At which strain along [0001] under uniaxial stress does the mean nearest-neighbour distance of Ta3Nb5N8 (P3m1) come to 2.2238 Å, within 0.0005 Å? This was determined from PBEsol calculations in VASP 6.6.1. Only the settings 0, +0.5, +1 and +1.5 % are accessible in the present set of runs.

Starting from 0 %, we obtain 2.2138 Å. At this stage the result was too low. It is known that stretching a crystal usually moves its atoms apart, so +1 % was chosen next, giving 2.2207 Å. The linear estimate from the last two runs is about +1.45 %. Choosing the nearest setting, +1.5 %, gives 2.2241 Å. This lies within the tolerance, and the search for 2.2238 Å ended after three runs.